The task: among 10 films that contain silicon, find one with a work function of 4.447 eV, give or take 0.070 eV. Each candidate is calculated separately with r2SCAN, using VASP 6.6.1. Earlier calculations give the mean nearest-neighbour distance for each candidate, as listed here.

```
candidate	crystal structure	film	mean nearest-neighbour distance (Å)
VWSi4(010)	Cmmm	15.6 Å	2.5237
BaAlSi(11-20)	P-6m2	6.4 Å	2.7630
Co2SiGe(001)	P2_1	13.5 Å	2.2899
SrAuSi3(100)	I4mm	8.8 Å	2.6019
NiPtSi2(010)	Pmc2_1	17.3 Å	2.3170
TiNiSi4(101)	P4/mmm	12.6 Å	2.3649
Nb2MoSi6(001)	C222	6.5 Å	2.5536
Hf2Ni3Si4(110)	Cmce	4.8 Å	2.3368
SrSi2(110)	I4_1/amd	4.7 Å	2.6093
Ti2NiIrSi2(100)	Pmn2_1	5.6 Å	2.3798
```

Earlier results for films that contain silicon show that those with a larger mean nearest-neighbour distance mostly have a smaller work function. We use this to guide the choice. First up is Co2SiGe(001), with a result of 4.560 eV. Since the result exceeds the target, the next candidate has a larger mean nearest-neighbour distance. This is NiPtSi2(010) (2.3170 Å), which gives 4.705 eV. The result for NiPtSi2(010) moved away from the target, against the rule of thumb. So the mean nearest-neighbour distance is not all that counts here. Since the result exceeds the target, the next candidate has a larger mean nearest-neighbour distance. This is Ti2NiIrSi2(100) (2.3798 Å), which gives 4.543 eV. That's above the target. Next is VWSi4(010), whose mean nearest-neighbour distance is larger at 2.5237 Å, and it gives 4.411 eV. This crystal meets the target, and we have found it after four runs.